## Setting the ionisation energy of WS2 (P6_3/mmc) through the number of layers

For WS2 (P6_3/mmc), the aim is to find the number of layers at which the ionisation energy becomes 5.45 eV, within 0.03 eV. This was done with rev-vdW-DF2, using Quantum ESPRESSO. Keep in mind that we can run it at 1, 2, 3 and 5 layers, and at no other setting.

The first setting tried was 5 layers, and it gave 5.36 eV. The first run was at one end of the available settings, and its result came out too low. That leaves only the settings on one side, so the next run used 2 layers, which gives 5.56 eV. The results at 2 layers and 5 layers bracket the target, so the next run was at 3 layers. It gave 5.43 eV. That meets the target within the tolerance, so there was no need to go further. In all, the search used three runs.